Matching a target change in volume per atom within a set of hafnium-doped crystals that contain nitrogen

A search is made among 11 hafnium-doped crystals that contain nitrogen for a change in volume per atom of −1.9 %, within 0.1 %. One candidate at a time is calculated, with r2SCAN in VASP. Earlier calculations give the following values of distance to the site's neighbours for the candidates.

```
candidate  crystal structure                      defect  mean distance to neighbours (Å)
Sc5In2N7                C2/m  Hf-doped, cell of 28 atoms                            2.218
Zr2InN              P6_3/mmc  Hf-doped, cell of 32 atoms                            2.216
Ti3CN2                 P-3m1  Hf-doped, cell of 24 atoms                            2.166
YGa2InN4                 I-4  Hf-doped, cell of 32 atoms                            2.078
YSc2N3                 P-3m1  Hf-doped, cell of 24 atoms                            2.245
TaNbVN3                   R3  Hf-doped, cell of 24 atoms                            2.211
YN                 rock salt  Hf-doped, cell of 32 atoms                            2.304
Zr2TaNbN4               Pmm2  Hf-doped, cell of 32 atoms                            2.235
YSc2Al2N5                R3m  Hf-doped, cell of 40 atoms                            2.199
TaNb2N3                 Amm2  Hf-doped, cell of 30 atoms                            2.250
Ge3N4                  I-43d  Hf-doped, cell of 28 atoms                            2.021
```

Among hafnium-doped crystals that contain nitrogen, a larger distance to the site's neighbours has mostly gone with a smaller change in volume per atom in earlier results. The choice is guided by this.

1. The first candidate is Hf-doped YSc2N3, with a change in volume per atom of −0.4 %.
2. The value lies above the target. A larger distance to the site's neighbours is therefore sought, and Hf-doped YN, at 2.304 Å, gives −1.9 %.

The target of −1.9 % is met by this crystal. The search is complete after two runs.